Runs with PBE in GPAW 26.7.0 are used to determine the pressure at which LuYAl2O6 (P-3m1) has a minimum direct gap of 4.11 eV, within 0.02 eV. Before these calculations, the structures had been relaxed using PBEsol. Runs can be carried out at 0, 5, 10 and 20 GPa, and nowhere in between.

At 0 GPa, the first calculation gives 4.00 eV. With the first result too low at an end of the range, only one side of the settings was left to try. Setting 5 GPa came next and yielded 4.12 eV. The result is within the tolerance, and no further runs are needed. An interpolation between the runs puts the point of exactly 4.11 eV at roughly 4.58 GPa.